# Finding the share of In replaced by Al at which GaIn4P5 (R3m) has the desired volume per atom

At what share of In replaced by Al does the volume per atom of GaIn4P5 (R3m) reach 25.494 Å³, within 0.200 Å³? This is determined by calculations with GFN1-xTB in tblite. Runs can be carried out at the following settings only: 0, 50, 87.5 and 100 %.

The search begins at 50 %, with a result of 23.325 Å³. The result falls short of the target. To find which way to go, a further run is made at 100 %, which gives 21.621 Å³. The last step went the wrong way, so the next run is at 0 %, on the other side. It gives 25.593 Å³. Since this is within the tolerance, the search is closed, having taken three runs in total.